The question is which of 11 crystals of three elements has a minimum direct gap of 5.84 eV, within 0.10 eV. The minimum direct gap is calculated one candidate at a time with PBE0@PBE in GPAW 26.7.0. The geometries used here come from an earlier relaxation with r2SCAN. Below, the candidates are listed with their known mean atomic mass.

```json
[
  {"candidate": "AgReO4 (I4_1/a)", "mean atomic mass (u)": 59.7},
  {"candidate": "SnSiO4 (Cc)", "mean atomic mass (u)": 35.1},
  {"candidate": "Al3InAs4 (Pm)", "mean atomic mass (u)": 61.9},
  {"candidate": "Al2GaAs3 (P3m1)", "mean atomic mass (u)": 58.1},
  {"candidate": "Al4CdO7 (C2/c)", "mean atomic mass (u)": 27.7},
  {"candidate": "Al2SiO5 (Cmcm)", "mean atomic mass (u)": 20.3},
  {"candidate": "KSbO3 (R-3)", "mean atomic mass (u)": 41.8},
  {"candidate": "LiTaO3 (R-3c)", "mean atomic mass (u)": 47.2},
  {"candidate": "TaNbO5 (Cm)", "mean atomic mass (u)": 50.6},
  {"candidate": "SnSiO4 (Pmma)", "mean atomic mass (u)": 35.1},
  {"candidate": "Ba2PbO4 (Pbam)", "mean atomic mass (u)": 78.0}
]
```

Within crystals of three elements, the mean atomic masses and minimum direct gaps from earlier results mostly move in opposite directions. A higher mean atomic mass thus points to a smaller minimum direct gap. This guides which candidate is tried next.

First, AgReO4 is calculated. The result is 4.67 eV. Too low, so we move to a lower mean atomic mass. The candidate is LiTaO3, at 47.2 u. The calculation yields 5.86 eV. This is the crystal that was looked for. No further candidates need to be checked.